At which pressure does the density of LaScAl2O6 (P4/mmm) come to 5.58 g/cm³? The tolerance is 0.02 g/cm³. Runs are done with PET-OMat-S in UPET 0.3.1. The choice is limited to 0, 5, 10 and 15 GPa. Runs at other settings are not possible.

The search starts at 0 GPa, which gives 5.34 g/cm³. Pressure raises the density. The value so far is too low. So 5 GPa is tried next. It gives 5.47 g/cm³. Drawing a straight line through the two latest runs points to about 9.2 GPa. So the next run is at 10 GPa, which gives 5.59 g/cm³. This is within the tolerance. The search ends here.

The runs described so far are collected in the table below, first to last.

```
pressure (GPa)  density (g/cm³)
0                          5.34
5                          5.47
10                         5.59
```